## Selecting from crystals that contain vanadium by density of states near the Fermi level

Which of 13 crystals that contain vanadium has a density of states near the Fermi level of 1.375 states/eV per atom, within 0.030 states/eV per atom? We answer this one candidate at a time. Each calculation uses PBE in VASP.

Each candidate's mean nearest-neighbour distance was calculated before. The values are listed here.

```
candidate  structure  mean nearest-neighbour distance (Å)
HfV        CsCl type                                 2.88
VMnAs2         P-3m1                                 2.50
Ba2TiVO6      P4/mmm                                 2.15
V3S2             R32                                 2.29
TiTaVC           R3m                                 2.32
ZrVN          P4/nmm                                 2.11
V3IrO6           R3m                                 1.76
Ti4VCN4          R3m                                 2.11
VMoC2           Pmma                                 2.15
ScVMo2          P2/m                                 2.68
V2NiS4          C2/m                                 2.33
TiVGe2          Cmmm                                 2.57
ZrVC2           C2/m                                 2.18
```

Earlier results for crystals that contain vanadium show a pattern. Those with a larger mean nearest-neighbour distance mostly have a higher density of states near the Fermi level. This guides the choice.

1. The first calculation is for V2NiS4. It yields 0.784 states/eV per atom.
2. Too low. The next candidate needs a larger mean nearest-neighbour distance. We take HfV, at 2.88 Å. The result is 1.367 states/eV per atom.

This crystal fits. The search is complete after two runs.